## Search among films with (001) faces that contain copper for a target surface energy

This entry searches 9 films with (001) faces that contain copper for one with a surface energy of 1.664 J/m², within 0.040 J/m². Candidates are calculated one by one with EAM in LAMMPS 22 Jul 2025. Earlier calculations give the mean nearest-neighbour distance of each candidate:

| candidate | crystal structure | film | mean nearest-neighbour distance (Å) |
|---|---|---|---|
| AlCu(001) | C2/m | 21.6 Å | 2.5643 |
| Al2Cu(001) | Immm | 8.3 Å | 2.6075 |
| NiCu(001) | P4/nmm | 14.1 Å | 2.5182 |
| Al2CuAg2(001) | Immm | 13.6 Å | 2.7196 |
| Co2NiCu2(001) | Immm | 6.2 Å | 2.4805 |
| TiCu(001) | P4/nmm | 5.8 Å | 2.5920 |
| Co2Cu(001) | P2/m | 18.5 Å | 2.4944 |
| CuAu2(001) | C2/c | 9.1 Å | 2.6394 |
| TiCu2(001) | Cmcm | 10.9 Å | 2.5708 |

For films with (001) faces that contain copper, earlier results indicate that the surface energy is mostly lower where the mean nearest-neighbour distance is larger. The search uses this to decide which candidate to try.

1. CuAu2(001) is calculated first. It gives 1.281 J/m².
2. Too low, so the search moves to a smaller mean nearest-neighbour distance. TiCu2(001) has 2.5708 Å and gives 1.561 J/m².
3. A straight line through the last two results puts the target at a mean nearest-neighbour distance of about 2.5456 Å. Of the candidates left, AlCu(001) comes nearest, with 2.5643 Å. It gives 1.525 J/m².
4. The rule of thumb fails for AlCu(001). Its result lies further from the target. Other things than the mean nearest-neighbour distance matter too. Search continues. To bring the value up toward the target, we try Co2Cu(001), with a smaller mean nearest-neighbour distance of 2.4944 Å. The result is 1.690 J/m².

This is the crystal searched for. The search ends.